**Mean nearest-neighbour distance of Zr4Nb2C3N3 (P-3m1) as a function of strain along [11-20] under uniaxial stress**

A series of PBEsol calculations with VASP 6.6.1 was used to identify the strain along [11-20] under uniaxial stress at which the mean nearest-neighbour distance of Zr4Nb2C3N3 (P-3m1) comes to 2.2546 Å, within 0.0004 Å. Calculations are available only at the following settings: 0, +1.2, +2.4 and +3.6 %.

An initial calculation at 0 % yields 2.2572 Å. A value above the target at the limiting setting restricted the search to the settings on the opposite side. Accordingly, +1.2 % was chosen for the second run, and it gave 2.2548 Å. The result is within the tolerance, so no further runs were required.